The pressure at which the volume per atom of AlB2N3 (Amm2) reaches 10.27 Å³, within 0.05 Å³, was determined by calculations with PBE+D3(BJ) in VASP. The settings at which runs are possible are limited to 0, 1, 2, 3 and 4 GPa.

A first run was made at 0 GPa and gave 10.88 Å³.

So far the value is too high. The next setting, 2 GPa, was picked on the side indicated by the fact that pressure lowers the volume per atom, and it gave 10.26 Å³.

The tolerance is met by this value, so the search was concluded.

Exactly 10.27 Å³ would be obtained at about 1.97 GPa, as estimated by interpolation between the runs.